The question is at which biaxial strain in its plane the film height of ZrHfTaS6 (single layer) equals 3.039 Å, to within 0.006 Å. It is answered by PBEsol calculations carried out in VASP. Runs are available only at the following settings: -1.2, 0, +1.2 and +2.4 %.

First run: setting 0 %, result 3.004 Å. Since the value falls short of the target and a single point gives no slope, a run at -1.2 % follows. Result: 3.043 Å. This is within the tolerance, and the search ends.